## Finding the pressure that gives RbPbI2Br (P4/mmm) a chosen volume per atom

For RbPbI2Br (P4/mmm), we look for the pressure that gives a volume per atom of 40.408 Å³ (within 0.300 Å³). Calculations with PET-OMAD-S in UPET 0.3.1 will tell us. We can only run the calculation at a fixed set of settings. These are 0, 1, 2, 3 and 4 GPa.

We begin with a run at 2 GPa. It returns 41.679 Å³.

Physics tells us that pressure lowers the volume per atom. The value is too high, so we step to 3 GPa. The result is 40.262 Å³.

The result lies within the tolerance. The search is over after two runs.